**Searching crystals that contain cobalt for a target Debye temperature**

The goal is a Debye temperature of 232.3 K, within 5.0 K, found among 11 crystals that contain cobalt. The Debye temperature of each candidate is calculated in turn with PET-OMat-S in UPET 0.3.1.

Here is the volume per atom of each candidate, from earlier calculations.

```
candidate     structure  volume per atom (Å³)
Fe8Co4Ni3Pd        Pmm2                 11.64
AlCoCu             Pmmm                 14.22
CoPdGe2          Pmn2_1                 14.93
TiTaAl8Co2         Imm2                 14.60
V3Co3Si2GeSn         Pm                 14.35
K3Co2Cl7         I4/mmm                 25.56
Al5CoNi             R3m                 14.09
FeCoNi2            P4mm                 11.02
CoNiB              Ima2                  8.68
Co3Cu            P4/mmm                 11.12
Co3Pd             P-6m2                 12.15
```

We can use a trend seen before in crystals that contain cobalt: a larger volume per atom mostly comes with a lower Debye temperature. It points to the next candidate.

For FeCoNi2, the first candidate, the calculation gives 432.3 K.

That is too high, so next is a crystal with a larger volume per atom. This is CoPdGe2, at 14.93 Å³, and it gives 332.2 K.

Since the result is too high, we turn to K3Co2Cl7, which has a larger volume per atom (25.56 Å³). It gives 234.6 K.

That fits the target of 232.3 K. The crystal is found after three runs.